We sought, among 11 crystals that contain molybdenum, one with a volume per atom of 6.86 Å³, within 0.60 Å³. The volume per atom was calculated for one candidate at a time, using PBE in VASP.

Each candidate's mean atomic mass, known in advance, appears in the table below.

```
candidate	structure	mean atomic mass (u)
MoH3	P-6m2	24.7
NaMo	P4/mmm	59.5
KNbMo3	P4mm	84.0
MoSi7	C2	36.6
NdMo	P3m1	120.1
MoH5	F-43m	16.8
MoH3	P-1	24.7
CuMoH6	Pm-3m	20.7
MoH3	Cmmm	24.7
Mo3H	Pmmm	72.2
NdMo	WC type	120.1
```

For crystals that contain molybdenum, earlier results indicate that the volume per atom is mostly larger where the mean atomic mass is higher. This served as a guide in the search. With MoH5 as the first candidate, the volume per atom is 4.83 Å³. Next, MoH3 (P-6m2) was chosen for its higher mean atomic mass of 24.7 u, since the previous value was too low. It yields 6.91 Å³. This crystal is therefore the one sought, and the search ended after two runs.